### Search over strain along [111] under uniaxial stress for a set volume per atom of AlCo (CsCl type)

The task is to find the strain along [111] under uniaxial stress for which the volume per atom of AlCo (CsCl type) equals 11.996 Å³, allowing 0.010 Å³. Runs are done with RPBE in GPAW. We are restricted to -1, 0, +1 and +2 %. Any other setting cannot be run.

Run 1, at 0 %, gives 11.926 Å³. +1 % next, because the value is too low and stretching a crystal usually gives it more volume. Result: 12.001 Å³. This is close enough to 11.996 Å³, so the search ends here, after two runs. For exactly 11.996 Å³, interpolation between the runs gives a setting of about +0.93 %.